Target for SnSiO4 (P2): a minimum direct gap of 2.797 eV, within 0.006 eV. I vary the biaxial strain in the (010) plane and calculate each setting with r2SCAN in the unnamed plane-wave code. The structures were relaxed beforehand with PBEsol, not with the method used here. My calculations are restricted to 0, +0.8, +1.6 and +2.4 %, so the answer has to come from those runs.

Starting point: +1.6 %, giving 2.759 eV. Too low, and the direction is unknown after one run. Second run at +0.8 %: 2.796 eV. That is within the tolerance, so I stop here after two runs.